Finding the biaxial strain in the (0001) plane that sets the volume per atom of Ta2Nb2WC5 (R-3m)

The question is at which biaxial strain in the (0001) plane the volume per atom of Ta2Nb2WC5 (R-3m) reaches 10.815 Å³, within 0.030 Å³. Calculations with PBEsol in Quantum ESPRESSO answer it. Runs are available only at -2, -1, 0, +1 and +2 %.

Run one is at -2 % and gives 10.562 Å³.

So far the result is too low. Because stretching a crystal usually gives it more volume, the search moved to 0 %. That run gave 10.815 Å³.

This is within the tolerance of the target, so the search stops.